**Which of the crystals that contain iodine has the wanted minimum direct gap**

Search among 12 crystals that contain iodine for a minimum direct gap of 3.5 eV, tolerance 0.1 eV. Each candidate run separately with LDA in FLEUR. Before these runs, all structures were relaxed with r2SCAN+D3(BJ).

Each candidate's mean atomic mass is already available. Here it is.

```
candidate         mean atomic mass (u)
HgI (I4/mmm)                       164
AsI3 (R-3)                         114
TeI2 (rutile)                      127
CuI (P4/nmm)                        95
MgI2 (CdI2 type)                    93
MgZnI4 (P2/m)                      100
SbSI (Pnma)                         94
BiSeI (Pnma)                       138
PbI2 (CdI2 type)                   154
BiI (C2/m)                         168
CdI2 (P6_3mc)                      122
Mg3ICl5 (P31m)                      42
```

Earlier results on crystals that contain iodine: as the mean atomic mass rises, the minimum direct gap mostly falls. A higher mean atomic mass usually means a smaller minimum direct gap. This guides which candidate to try.

Started with PbI2. Got 2.1 eV. Too low a result points to a lower mean atomic mass, and MgZnI4, at 100 u, is calculated next, yielding 2.2 eV. Under target, so lower mean atomic mass next. Candidate Mg3ICl5, mean atomic mass 42 u. Result: 4.5 eV. The value is too high. With a higher mean atomic mass of 93 u, MgI2 is next and gives 3.4 eV. The crystal we looked for is found. The search ends.